Which of the crystals that contain germanium has the wanted mean nearest-neighbour distance

Among 11 crystals that contain germanium, we look for a mean nearest-neighbour distance of 1.95 Å, within 0.03 Å. Calculations with MACE-MPA-0 in MACE handle one candidate at a time.

For every candidate, the mean atomic mass is already known:

```
candidate	structure	mean atomic mass (u)
SiGeO4	P2_1/c	27.45
LaPd2Ge2	I4/mmm	99.40
Zr2Pt2Si3Ge	Pm	91.19
GeSb2Te4	R-3m	118.08
Si4Ge3Sn5	P3m1	76.98
MgGeO3	Pnma	28.99
Ge2SeS3	Imm2	53.40
Ti4Ni5SiGe2	C2	54.86
ZrHfGe2O8	P2	45.25
MgGeN2	P3m1	31.24
TaCo6Ge6	P6/mmm	74.64
```

Among crystals that contain germanium, a higher mean atomic mass usually goes with a larger mean nearest-neighbour distance. The search uses this as a guide.

1. First up is Zr2Pt2Si3Ge, with a result of 2.55 Å.
2. That is too high, so the next candidate should have a lower mean atomic mass. The choice is ZrHfGe2O8, whose mean atomic mass is 45.25 u. It gives 1.93 Å.

This crystal matches 1.95 Å closely enough. The search is over.